**Finding the pressure that gives SiSn3O8 (Cmmm) a chosen band gap**

For SiSn3O8 (Cmmm), we look for the pressure that gives a band gap of 1.136 eV, accepting a deviation of 0.050 eV. The runs are done with GPAW at the PBE level. Keep in mind that calculations are possible at 0, 5, 10, 15 and 20 GPa and at no other settings.

The first run, at 20 GPa, gives 2.016 eV. Because the opening run was made at an extreme setting and already gave a value that is too high, the search can only move in one direction. We continue with 15 GPa, which yields 1.808 eV. A straight line through the last two runs reaches the target at about -1.2 GPa. The nearest available setting is 0 GPa, which gives 1.108 eV. With this, the target of 1.136 eV is met within the tolerance, and the search stops.